**Controlling the strain normal to the plane of Si2GeSnO8 (Imm2) by biaxial strain in the (001) plane**

The question is at which biaxial strain in the (001) plane the strain normal to the plane of Si2GeSnO8 (Imm2) reaches -1.065 %, within 0.100 %. Calculations with PBEsol in VASP 6.6.1 answer it. Calculations are available only at -2, -1, +1 and +2 %, so the answer must be chosen from these settings.

At -1 %, the starting point, the result is 0.599 %. Because a crystal that is stretched in a plane usually gets thinner across it, a value that is too high calls for a move to +1 %. That setting gives -0.547 %. The last two points, joined by a straight line, meet the target at roughly +1.9 %. The closest available setting is +2 %, with a result of -1.050 %. The result is within the tolerance, which ends the search after three runs.